Our task is to find the biaxial strain in the (001) plane for which the strain normal to the plane of CdSb (Pbca) comes to 1.629 %, allowing a deviation of 0.200 %. The calculations are done with MACE-MPA-0+D3(BJ) in MACE. Runs were not possible at arbitrary settings. We could use -1.5, -0.75, +0.75 and +1.5 % and no others.

Our first calculation is at -0.75 %. The result is 0.803 %.

The result so far is too low. Since a crystal that is stretched in a plane usually gets thinner across it, the next setting should lie on the side that corrects this, so we ran -1.5 %, which gave 1.643 %. The value is within the tolerance, which completes the search after two runs.